**Adjusting biaxial strain in the (001) plane to reach a chosen strain normal to the plane for NbGa3 (I4/mmm)**

Runs with PBE in CP2K 2026.2 are used to pin down the biaxial strain in the (001) plane at which the strain normal to the plane of NbGa3 (I4/mmm) equals -0.567 %, to within 0.060 %. Only -1.5, -0.75, +0.75 and +1.5 % are on offer as run settings.

We begin at -1.5 %, which gives 0.605 %. Current result too high. Physically, a crystal that is stretched in a plane usually gets thinner across it. That points towards -0.75 %, which returns 0.300 %. A straight line through the last two runs reaches the target at about +1.38 %. The nearest setting available is +1.5 %, which gives -0.607 %. This meets the target of -0.567 % to within the tolerance, and the search ends.